We look for the strain along [001] under uniaxial stress at which HfPbO3 (P4mm) has a volume per atom of 13.92 Å³, within 0.01 Å³. The runs use PBEsol in ABINIT. Calculations exist for -1.6, -0.8, 0, +0.8 and +1.6 % and for no other settings.

We start at 0 %. The result is 14.02 Å³. The current value is too high, and stretching a crystal usually gives it more volume. We therefore try -0.8 % and get 13.97 Å³. From the last two runs, a straight line hits the target at roughly -1.60 %. At -1.6 %, the closest setting, the result is 13.92 Å³. This is within the tolerance, so the search ends.

The following table gives every run in sequence.

<table>
<tr><th>strain (%)</th><th>volume per atom (Å³)</th></tr>
<tr><td>0</td><td>14.02</td></tr>
<tr><td>-0.8</td><td>13.97</td></tr>
<tr><td>-1.6</td><td>13.92</td></tr>
</table>